At which share of Sc replaced by Lu does the density of ScS (rock salt) come to 7.80 g/cm³, within 0.30 g/cm³? Calculations with r2SCAN, carried out in the unnamed code, are used to answer this. Only the settings 0, 25, 50, 75 and 100 % are available for the runs.

Starting at 50 %, the calculation gives 6.35 g/cm³.

The result lies below the target, and one run alone does not indicate the direction of change. A second run at 0 % gives 3.62 g/cm³.

A straight line through the last two runs reaches the target at about 77 %. The nearest available setting is 75 %, which gives 7.65 g/cm³.

The target is thus met within the tolerance, and the search concludes after three runs.